The aim was to find the share of Na replaced by Li at which NaBr (rock salt) has a longitudinal speed of sound of 3.32 km/s, to within 0.02 km/s, using PBE calculations in VASP 6.6.1. The available runs are restricted to 0, 25, 75 and 100 %, and intermediate settings were not computed.

The first run, at 75 %, gives 3.61 km/s.

As the result is too high and the direction is not yet known, a second run at 0 % followed, giving 3.33 km/s. This is within the tolerance, which ends the search after two runs.